Target: an ionisation energy of 5.56 eV, within 0.08 eV. Candidates: 12 films with (001) faces. Method: PBEsol in GPAW, one candidate per run. Known values of mean nearest-neighbour distance from earlier calculations:

| candidate | crystal structure | film | mean nearest-neighbour distance (Å) |
|---|---|---|---|
| HfO2(001) | P2_1/c | 10.3 Å | 2.02 |
| TiO2(001) | Pnma | 4.5 Å | 1.85 |
| PbSe(001) | rock salt | 18.5 Å | 2.90 |
| CsCl(001) | – | 14 Å, Cs at the surface | 3.41 |
| ZrTiO4(001) | I4_1/a | 5.2 Å | 1.88 |
| RbCl(001) | rock salt | 16.3 Å | 3.25 |
| GaAs(001) | Pa-3 | 3.5 Å | 2.42 |
| MgS(001) | rock salt | 10.4 Å | 2.55 |
| GeO2(001) | P4_12_12 | 9.0 Å | 1.74 |
| Ta2ZnO6(001) | C2 | 11.7 Å | 1.87 |
| Na4SnS4(001) | P-42_1c | 10.4 Å | 2.57 |
| ZrGeO4(001) | I4_1/a | 10.5 Å | 1.84 |

The choice follows a trend from earlier results for films with (001) faces: where the mean nearest-neighbour distance is larger, the ionisation energy is mostly lower.

A first calculation, for Ta2ZnO6(001), gives 6.05 eV. This is too high, so a crystal with a larger mean nearest-neighbour distance is next: HfO2(001), with 2.02 Å. It gives 7.11 eV. For HfO2(001), the value went the wrong way. The mean nearest-neighbour distance alone does not decide the result. We continue. Since the value is too high, we try PbSe(001). Its mean nearest-neighbour distance of 2.90 Å is larger. The result is 4.44 eV. A straight line through the last two results puts the target at a mean nearest-neighbour distance of about 2.53 Å. Of the remaining candidates, MgS(001) comes nearest, at 2.55 Å. It gives 5.58 eV. The tolerance is met. The search is complete after four runs.